The aim is to find, among 12 crystals that contain yttrium, one whose formation energy equals -3.719 eV/atom within 0.100 eV/atom. Candidates are calculated one at a time with PBEsol, using the unnamed plane-wave code. For each candidate, the mean atomic mass is available in advance, as listed below.

\begin{tabular}{lrr}
\hline
candidate & structure & mean atomic mass (u) \\
\hline
YHfN2 & R-3m & 73.9 \\
YTaO4 & P-4m2 & 55.6 \\
Y3Sc4GaN8 & Pmmm & 39.3 \\
Y2TlCuS4 & Cmcm & 71.7 \\
KYF4 & R-3m & 34.0 \\
Li2YSbSe4 & P2/m & 67.6 \\
Y4GaAgHg2 & R-3m & 116.8 \\
Y2I2NCl & P-4m2 & 80.2 \\
LaYPt4Pb4 & P4mm & 183.7 \\
Y4Se3 & R-3m & 84.6 \\
YGaP2 & P3m1 & 55.1 \\
Y6Al2O & Fm-3m & 67.0 \\
\hline
\end{tabular}

The choice of candidates follows a trend from earlier results for crystals that contain yttrium: a higher mean atomic mass mostly comes with a higher formation energy.

The first candidate is Y6Al2O, with a calculated formation energy of -0.856 eV/atom.

Since the result exceeds the target, the next candidate has a lower mean atomic mass. This is KYF4 (34.0 u), which gives -3.715 eV/atom.

This matches the target of -3.719 eV/atom, so the search ends with this crystal.